The aim here is to find the pressure at which In2Ag4SnSb (Pmm2) has a lattice parameter c of 6.32 Å to within 0.02 Å. We address this with PBE in VASP. Runs are available at 0, 1.5, 3, 4.5 and 6 GPa and at no other settings.

A first run at 0 GPa returns 6.54 Å. The value so far is too high. Since pressure usually shortens the lattice parameters, the next run moved to 3 GPa, which gave 6.31 Å. The result falls within the tolerance, so this setting is the one we keep.